Which of 12 crystals with the Heusler structure has a density of states near the Fermi level of 0.13 states/eV per atom, within 0.02 states/eV per atom? We answer this by calculating one candidate at a time with WC in GPAW. Earlier calculations already give the volume per atom for every candidate. These values are collected in the following table.

```
candidate,volume per atom (Å³)
LiIn2Rh,16.750
BeGaPt2,13.271
LiMg2Tl,20.619
GaPt2Re,15.139
LiAg2Sb,18.413
LiAl2Rh,13.562
MnGaNi2,11.779
LiInAg2,17.285
MnGaPt2,14.573
ZrAlCu2,14.755
LiMg2Zn,17.760
AlCu2Ru,12.668
```

Previous results for crystals with the Heusler structure suggest a rule we can use here: a larger volume per atom mostly comes with a lower density of states near the Fermi level. We pick candidates accordingly.

For ZrAlCu2, the first candidate, the density of states near the Fermi level is 0.32 states/eV per atom. Too high. The next candidate should have a larger volume per atom, so we take LiIn2Rh, whose volume per atom is 16.750 Å³. Result: 0.37 states/eV per atom. Contrary to the rule of thumb, LiIn2Rh took us further from the target. The volume per atom evidently does not decide everything, and the search goes on. We are above the target and go to a larger volume per atom: the calculation for LiAg2Sb, with a volume per atom of 18.413 Å³, yields 0.12 states/eV per atom. Hence this crystal is the one we set out to find, and the search ends.